We search 10 crystals of space group I422 for one with a volume per atom of 11.386 Å³, allowing 0.300 Å³ either way. Each candidate is calculated on its own, with MACE-MPA-0 in MACE. Before we start, the table shows the known mean atomic mass of every candidate.

| candidate | mean atomic mass (u) |
|---|---|
| Ta4BC | 124.4 |
| In4NiCu | 96.9 |
| MnCoSn4 | 98.1 |
| LiInNi2F8 | 32.6 |
| In4CuAu | 120.0 |
| LiIn4Cu | 88.3 |
| In4NiAg | 104.3 |
| Al4CoPt | 60.3 |
| AuRhBi4 | 189.3 |
| MnAl4Au | 60.0 |

To choose well, we use what earlier results show for crystals of space group I422, namely that a higher mean atomic mass mostly comes with a larger volume per atom. For In4CuAu, the first one we try, the volume per atom is 21.716 Å³. Too high. So we look for a lower mean atomic mass and choose LiInNi2F8, at 32.6 u. Its result is 11.371 Å³. This is the one we were after, with the target of 11.386 Å³ met, and the search ends after two runs.